r2SCAN+D3(BJ) calculations in VASP are run on 9 sheets that contain zirconium, one at a time, until one shows a band gap of 0.594 eV within 0.050 eV. Known mean nearest-neighbour distances from earlier calculations, one per candidate:

```
candidate,form,mean nearest-neighbour distance (Å)
ZrHf3Se8,single layer,2.6673
ZrHfTe2Se2,single layer,2.7416
ZrSiTe,single layer,2.7773
ZrMo2O8,single layer,1.7824
ZrSnSe4,single layer,2.6900
ZrSeS2,2 layers,2.3896
Zr2HfSnS8,2 layers,2.5424
ZrHf2Se2S4,single layer,2.5665
ZrPtSe2S2,4 layers,2.4770
```

In earlier results on sheets that contain zirconium, the band gap was mostly smaller for those with a larger mean nearest-neighbour distance. This trend guides the choice. For ZrHf2Se2S4, the first candidate, the calculated band gap is 1.240 eV. Since the value exceeds the target, we pick ZrHfTe2Se2, with a larger mean nearest-neighbour distance of 2.7416 Å. Its result is 0.000 eV. Drawing a straight line through the last two points gives a mean nearest-neighbour distance of about 2.6577 Å for the target. ZrHf3Se8, with 2.6673 Å, is the nearest remaining candidate and gives 0.915 eV. A straight line through the two latest results reaches the target at a mean nearest-neighbour distance near 2.6934 Å. ZrSnSe4 has the closest mean nearest-neighbour distance of the remaining crystals, 2.6900 Å, and yields 0.000 eV. The search is complete without a hit. Its guiding rule, applied to the results, places the mean nearest-neighbour distance of the wanted crystal between 2.6673 Å and 2.6900 Å. All untried candidates fall outside this window. The closest value, 0.915 eV, was found for ZrHf3Se8.